# Required share of S replaced by Se for a given mean nearest-neighbour distance of MgHgS2 (R3m)

I want to know at what share of S replaced by Se the mean nearest-neighbour distance of MgHgS2 (R3m) comes to 2.632 Å, within 0.006 Å, and I determine this from PBE calculations run in Quantum ESPRESSO. My runs are limited to 0, 16.7, 83.3 and 100 %.

The first run, at 0 %, gives 2.502 Å.

I began at one end of the available settings. The value was too low, so the only settings left to try were on one side, and I continued with 83.3 %. It gave 2.580 Å.

Closer, but still short of the target. Going further, to 100 %, gives 2.631 Å.

This value is acceptable, and I stopped the search.

All runs from the steps above appear below in chronological order.

```
share replaced (%)	mean nearest-neighbour distance (Å)
0	2.502
83.3	2.580
100	2.631
```